**Finding the strain along [001] under uniaxial stress that gives ZrAl (P4/mmm) a chosen volume per atom**

The target is a volume per atom of 18.80 Å³ for ZrAl (P4/mmm), within 0.01 Å³, and the variable to adjust is the strain along [001] under uniaxial stress. Each run was a calculation with PBEsol in Quantum ESPRESSO. For this part of the report, the only settings that could be modelled were -1.6, -0.8, 0, +0.8 and +1.6 %.

The search began with a run at 0 %, giving 18.74 Å³. It is known that stretching a crystal usually gives it more volume. As the result up to this point was too low, this pointed towards +1.6 %, which gave 18.84 Å³. A linear estimate based on the last two runs gives about +0.96 %. The nearest available setting is +0.8 %, and there the result is 18.79 Å³. This is within the tolerance, so the search ended here.